**Strain along [0001] under uniaxial stress and the volume per atom of CdZnS2 (P3m1): locating a target value**

We want the volume per atom of CdZnS2 (P3m1) to be 22.013 Å³, within 0.010 Å³. The question is which strain along [0001] under uniaxial stress gives this. Calculations with PBEsol in VASP 6.6.1 answer it. The allowed settings are -1, 0, +1 and +2 %. We cannot run a calculation at any other setting.

At -1 %, the first calculation gives 21.847 Å³. We have a value that is too low. It is known that stretching a crystal usually gives it more volume. This points to +1 % as the next setting. That run gives 22.008 Å³. This meets the target of 22.013 Å³ within the tolerance. The search took two runs.